The task is to find, among 12 films that contain indium, a crystal whose ionisation energy is 4.111 eV, within 0.060 eV. Each candidate is calculated in turn with LDA as implemented in CP2K 2026.2. Prior to these calculations, the structures were relaxed with PBEsol. The band gap of each candidate is known from earlier calculations and is listed in the following table.

```
candidate           crystal structure    film  band gap (eV)
Al3InN4(11-20)                   P3m1   4.8 Å           1.10
AlIn2As3(100)                    Imm2   6.3 Å           0.37
Sc2InN3(001)                     Immm  19.2 Å           0.41
In3AsP2(11-20)                   P3m1   8.4 Å           1.06
Al4InAs2P3(100)                  Imm2   4.0 Å           1.78
AlIn2P2N(11-20)                  P3m1   7.7 Å           0.88
InCuSe2(110)                    I-42d   4.1 Å           1.28
InTlTe2(101)                   I4/mcm   5.4 Å           0.82
Al2Ga2InSb5(11-20)                R3m   8.8 Å           0.66
GaInSbP(11-20)                   P3m1   4.2 Å           1.56
Al2GaIn3As3P3(010)                 Cm  12.3 Å           1.09
Y2Sc2InN5(010)                   Immm   9.3 Å           0.64
```

Among films that contain indium, a larger band gap has mostly gone together with a higher ionisation energy in earlier results, and the choice of candidates is guided by this.

For InTlTe2(101), the first candidate, the ionisation energy comes out as 5.062 eV. The result lies above the target. Moving to a smaller band gap, we calculate Sc2InN3(001) (band gap 0.41 eV) and find 4.093 eV. The search thus ends with this crystal, which meets the target within the tolerance.